The candidates are 10 crystals that contain sodium, and the target is a density of 2.424 g/cm³, within 0.200 g/cm³. Calculations with PBE in VASP 6.6.1 treat them one at a time.

The table gives the known mean atomic mass of every candidate.

| candidate | mean atomic mass (u) |
|---|---|
| NaLiTi4O6 (P-3m1) | 26.45 |
| Na3TaNb2O9 (P-3m1) | 38.65 |
| Na2TaNbP4 (C2/m) | 55.47 |
| NaBiSe2 (Fd-3m) | 97.48 |
| Na2CO3 (C2/m) | 17.66 |
| NaAlPt3 (P6/mmm) | 127.04 |
| NaTl (Fd-3m) | 113.69 |
| RbNaO6 (I222) | 25.56 |
| Cs2Na2Sb2O5 (Cm) | 57.76 |
| Na2InSn (P6_3/mmc) | 69.88 |

Earlier results for crystals that contain sodium show that those with a higher mean atomic mass mostly have a higher density, and this guides the choice of candidates.

Calculation starts with Na3TaNb2O9, whose density comes out at 5.105 g/cm³.

A value that is too high calls for a lower mean atomic mass, so Na2CO3, whose mean atomic mass is 17.66 u, is calculated next, giving 2.450 g/cm³.

With this result the crystal sought is found, and no further candidates are examined.